**Search over pressure for a set lattice parameter a in MoSe2 (P6_3/mmc)**

At what pressure does the lattice parameter a of MoSe2 (P6_3/mmc) reach 3.2675 Å, within 0.0020 Å? Calculations with PBE+D3(BJ) in VASP 6.6.1 answer this. Only 0, 1, 2 and 4 GPa can be used as settings.

The first calculation is done at 0 GPa. It gives 3.2782 Å. A value that is too high calls for a change of setting. It is known that pressure usually shortens the lattice parameters. This points to 2 GPa. With 2 GPa, the value is 3.2559 Å. A straight line through the last two runs reaches the target at about 1.0 GPa. The nearest available setting is 1 GPa. It gives 3.2667 Å. This lies close enough to the target of 3.2675 Å. The search stops after three runs.